# SiC (P3m1): matching a target minimum direct gap by adjusting the strain along [1-100] under uniaxial stress

This search asks which strain along [1-100] under uniaxial stress gives SiC (P3m1) a minimum direct gap of 3.41 eV, within 0.01 eV. The calculations are done with r2SCAN in VASP. Runs can be done at 0, +1.2, +2.4 and +3.6 %, but not at any setting in between or beyond.

A first calculation at +1.2 % yields 3.50 eV. The value is above the target, but one run alone cannot tell us which way to move. A second run at +3.6 % gives 3.41 eV. This result is close enough, so no further runs are needed.